For BaMgC2O6 (R-3m), the biaxial strain in the (10-10) plane is varied until the volume per atom equals 12.966 Å³ within 0.020 Å³. Each run is a PBE calculation in VASP. Runs are available only at the following settings: 0, +0.75, +1.5 and +2.25 %.

Run 1 at 0 %: 12.561 Å³. The current value is too low. Since stretching a crystal usually gives it more volume, the next run uses +0.75 %. It gives 12.696 Å³. From a straight line through the two latest results, the target falls at roughly +2.25 %. The closest available setting is +2.25 %. It yields 12.966 Å³. The result meets the target of 12.966 Å³ within tolerance. The search ends after three runs.